For Si3N4 (P6_3/m), the aim is a minimum direct gap of 4.345 eV within 0.006 eV, reached by varying the strain along [1-100] under uniaxial stress. The runs use PBEsol in VASP 6.6.1. Calculations are available only at the settings -2.4, -1.2, 0, +1.2 and +2.4 %.

The first run, at 0 %, gives 4.380 eV.

The value is above the target, but one result cannot show how the setting should change. A second run at −2.4 % gives 4.314 eV.

Following a straight line through the two latest results leads to about −1.3 %. The nearest setting, −1.2 %, produces 4.349 eV.

This value lies within the tolerance of the target, so the search stops here.